The band gap across crystals that contain nitrogen and the choice of a candidate

In this protocol the band gap of 11 crystals that contain nitrogen is calculated one crystal after the other with G0W0@PBE in VASP 6.6.1 until one of them reaches 0.956 eV within 0.090 eV. All calculations start from crystal structures that had been relaxed beforehand with PBE. For every candidate the mean atomic mass is known in advance, and it is given in the table below.

<table>
<tr><th>candidate</th><th>mean atomic mass (u)</th></tr>
<tr><td>Ga2InN3 (P3m1)</td><td>49.38</td></tr>
<tr><td>ScAl3B2N6 (P3m1)</td><td>19.30</td></tr>
<tr><td>ZnSiN2 (R-3m)</td><td>30.37</td></tr>
<tr><td>ScAlN2 (P4/mmm)</td><td>24.99</td></tr>
<tr><td>WN2 (Fd-3m)</td><td>70.62</td></tr>
<tr><td>AlGa2In3N6 (P31m)</td><td>49.58</td></tr>
<tr><td>Y2Sc3GaN6 (R3)</td><td>38.87</td></tr>
<tr><td>InBN2 (P-4m2)</td><td>38.41</td></tr>
<tr><td>ScAl2In3N6 (P31m)</td><td>43.95</td></tr>
<tr><td>Y3GaN4 (P3m1)</td><td>49.06</td></tr>
<tr><td>B2PN (P3m1)</td><td>16.65</td></tr>
</table>

Since earlier results for crystals that contain nitrogen show a smaller band gap mostly accompanying a higher mean atomic mass, this relation serves as a guide in the search.

The first candidate is Y3GaN4, for which the band gap comes out as 1.484 eV. To bring the value down toward the target, a crystal with a higher mean atomic mass is chosen next: AlGa2In3N6, at 49.58 u, which gives 0.931 eV. The crystal therefore matches the target within the tolerance and is the one the search was looking for.